Using MACE-MPA-0 in MACE, we search for the share of C replaced by Ga that gives SiC2 (P3m1) a distance to the site's neighbours of 2.239 Å, within 0.040 Å. At settings other than 0, 2.78, 6.25 and 25 %, no runs could be done.

At 2.78 %, the first calculation gives 1.866 Å.

This is too low, and one run does not show which way to go, so a second run is made at 0 %. It gives 1.539 Å.

From a straight line through the last two runs, the target should be reached near 6.0 %. The run at 6.25 %, the nearest available setting, gives 1.890 Å.

Going in the same direction, the next run is at 25 %, since the last step was not large enough. The result is 2.252 Å.

This is within the tolerance, so the search ended after four runs.